Runs with PBEsol in GPAW were carried out on LaScTa2O8 (Cm) to find the strain along [100] under uniaxial stress that gives a minimum direct gap of 3.66 eV, within 0.01 eV. For this question, results can be obtained at -2, -1, 0, +1 and +2 % only.

A first run was made at 0 %, giving 3.69 eV.

As the value is too high and the direction could not yet be judged, a second run was carried out at -1 %. A value of 3.66 eV was obtained. The tolerance is met, so the search is ended here.